# Search over biaxial strain in the (001) plane for a wanted mean nearest-neighbour distance in W5Si9Ge (Fmm2)

Which biaxial strain in the (001) plane brings the mean nearest-neighbour distance of W5Si9Ge (Fmm2) to 2.5773 Å within 0.0020 Å? PBE runs in VASP decide it. Choice of setting is restricted to -3, -2, -1 and 0 %.

Run 1, at 0 %, gives 2.6107 Å.
The result so far is too high, and stretching a crystal usually moves its atoms apart. −2 % is therefore next and gives 2.5911 Å.
By a linear estimate the target lies at about −3.4 %. Next run at −3 %, the nearest setting: 2.5763 Å.
The target of 2.5773 Å is met within tolerance, so the search stops here.